For 9 crystals of space group Pm-3m that contain tellurium I look for a density of 7.88 g/cm³, allowing 0.08 g/cm³. The density is calculated in GPAW with PBEsol, one candidate after another.

For every candidate I already have the mean atomic mass, as the following table shows.

| candidate | mean atomic mass (u) |
|---|---|
| Y4PTe3 | 96.17 |
| Ge4Te3S | 88.17 |
| Ca4TeSe3 | 65.60 |
| Ag3SbTe4 | 119.47 |
| K3TeH | 49.18 |
| Sr4Te3Se | 101.53 |
| Ca4Te3Se | 77.76 |
| Sr4TeO3 | 65.76 |
| Ba4Te3Se | 126.39 |

Among crystals of space group Pm-3m that contain tellurium, a higher mean atomic mass has mostly gone with a higher density in earlier results. I let this guide which candidate to try.

A first calculation, for K3TeH, gives a density of 2.77 g/cm³.

Since the result lies below the target, I choose a candidate with a higher mean atomic mass. It is Ag3SbTe4 (119.47 u), and the result is 7.88 g/cm³.

This crystal fits 7.88 g/cm³, and it ends the search after two runs.